The aim is the share of Ti replaced by V that brings the bulk modulus of TiB2 (P6/mmm) to 248.4 GPa within 1.0 GPa. The calculations use PET-OMAD-S in UPET 0.3.1. Calculations are available only at 0, 33.3, 66.7 and 100 %.

Starting at 100 %, we obtain 282.8 GPa.

Because the first run, at the end of the range, produced a value above the target, the search continued on the only side left. The run at 66.7 % gave 251.7 GPa.

The last step went the right way, yet not far enough. A further run at 33.3 % gives 248.5 GPa.

With this, the search for 248.4 GPa is complete after three runs.

In order of execution, the runs are as follows.

| share replaced (%) | bulk modulus (GPa) |
|---|---|
| 100 | 282.8 |
| 66.7 | 251.7 |
| 33.3 | 248.5 |